Using MACE-MPA-0+D3(BJ) in MACE, we calculate the bulk modulus of candidates from a set of 13 crystals of space group Cm, one at a time, until one lies within 4 GPa of 41 GPa.

Earlier calculations give the mean nearest-neighbour distance for each of the candidates, as listed below.

```
candidate	mean nearest-neighbour distance (Å)
La4C4S3O	2.1568
ScGa2InO6	1.9501
As2Se2S	2.4678
MgZn4CdO6	1.9934
MgZn2Be2O5	1.7639
Hf2SeS3	2.5512
Mo3Te2S4	2.4760
ZrTiPb2O6	2.0362
Cd4TeSe2S	2.6324
LuGa3O6	1.8976
GdAlGa2O6	1.8826
GaB3PN3	1.5468
Pt2SnSe3S3	2.4553
```

For crystals of space group Cm, earlier results suggest that the mean nearest-neighbour distance and the bulk modulus move in opposite directions: a larger mean nearest-neighbour distance mostly means a lower bulk modulus. The choice of candidate follows this rule.

For GaB3PN3, the first crystal we try, the result is 83 GPa. The value is above the target, so we go to a larger mean nearest-neighbour distance. LuGa3O6, with 1.8976 Å, gives 138 GPa. The result for LuGa3O6 breaks the rule of thumb, a reminder that the mean nearest-neighbour distance is not the only factor. The search continues. We are above the target. The next crystal, Cd4TeSe2S, has a larger mean nearest-neighbour distance (2.6324 Å) and gives 44 GPa. This is the one we were looking for, found after three runs.